To find the biaxial strain in the (010) plane at which Fe2NiPt (Pmmm) has a mean nearest-neighbour distance of 2.506 Å (within 0.001 Å), calculations were run with EAM using LAMMPS. The settings covered by the runs are -1.6, -0.8, 0, +0.8 and +1.6 %. No other settings can be checked with this data.

At +1.6 %, the first calculation gives 2.508 Å.

We know that stretching a crystal usually moves its atoms apart. With the value so far too high, the next run is placed at +0.8 %. It gives 2.506 Å. Since this falls within the tolerance, the search is complete.